The aim is to identify, among 11 crystals that contain silicon, one with an effective hole mass of 2.650 mₑ within 0.080 mₑ. The candidates are calculated one after the other with AM05 in SIESTA 5.4.2. The structures used here had previously been relaxed with PBEsol. For each candidate, the band gap has already been calculated. The values are given below.

| candidate | band gap (eV) |
|---|---|
| Si2GeSnO8 (Imm2) | 2.34 |
| SiGeAs2O (Cc) | 0.78 |
| Si9Ge5 (R3m) | 0.39 |
| HfSiGeSnO8 (P2) | 2.32 |
| HfSiO4 (P2) | 4.80 |
| Mg2SiGeO6 (Cc) | 3.30 |
| SiS2 (I-42d) | 2.87 |
| Zr3Si3N8 (R3) | 2.38 |
| HfSi2SnO8 (Pm) | 2.14 |
| Si2CO6 (C2) | 6.26 |
| HfSi2GeO8 (Imm2) | 2.51 |

Earlier results for crystals that contain silicon show that those with a larger band gap mostly have a larger effective hole mass. This is used to guide the choice of candidates. The calculation is first performed for HfSiO4, yielding an effective hole mass of 2.232 mₑ. This result is too low, so a crystal with a larger band gap is taken next: Si2CO6, with a band gap of 6.26 eV. It gives 2.598 mₑ. With this, the crystal that was sought has been found.